Which of 11 crystals that contain nitrogen has a density of 9.5 g/cm³, within 0.3 g/cm³? Density is calculated one candidate at a time with SevenNet-0 in SevenNet.

Candidates and their known mean atomic mass:

```
candidate,structure,mean atomic mass (u)
Zr3MoN4,P-6m2,53
Ge3N4,P31c,39
Ga4InN5,R3m,46
Hf3Ge3N8,Cc,62
ZrSiN2O,Cm,33
ZrHfN2,P-6m2,74
InPN2,P3m1,43
TaNb4N5,R-3m,62
Al2AsN,P-4m2,36
HfN,rock salt,96
HfTiCN,I-4m2,63
```

The choice is guided by earlier results for crystals that contain nitrogen: where the mean atomic mass is higher, the density is mostly higher.

First candidate: ZrSiN2O, density 3.7 g/cm³. That is too low, so the next candidate has a higher mean atomic mass: HfTiCN, with 63 u. It gives 9.4 g/cm³. This is the crystal sought, found after two runs.